Which of 12 crystals that contain zinc comes to a shear modulus of 17.47 GPa, give or take 1.00 GPa? To find out, MACE-MPA-0 calculations in MACE 0.3.16 are run for one candidate at a time.

Earlier calculations have already provided the mean nearest-neighbour distance of every candidate, summarised in the table that follows.

| candidate | structure | mean nearest-neighbour distance (Å) |
|---|---|---|
| Zn3Cd2Te3Se2 | R3m | 2.625 |
| ZnCdSnO4 | Pmma | 2.059 |
| Zn3TeO6 | R3 | 1.987 |
| ZnAlCo | half-Heusler | 2.447 |
| Mg2Zn2CdO5 | Imm2 | 2.021 |
| ZnS | NiAs type | 2.553 |
| Mg6ZnCdSe8 | C2/m | 2.737 |
| Zn3Se2S | I-4m2 | 2.432 |
| Mn2ZnCdS4 | Pm | 2.413 |
| Mg2ZnCdO4 | P4mm | 2.091 |
| ZnCd4Te5 | Imm2 | 2.803 |
| Mg4ZnO5 | Immm | 2.125 |

Earlier results for crystals that contain zinc show that those with a larger mean nearest-neighbour distance mostly have a lower shear modulus, and this guides the choice of candidates. The search opens with ZnAlCo, for which the result is 23.84 GPa. The value is too high, which points to a larger mean nearest-neighbour distance. The next choice, ZnS at 2.553 Å, yields 16.54 GPa. This result lies within the tolerance, and the crystal is the one sought.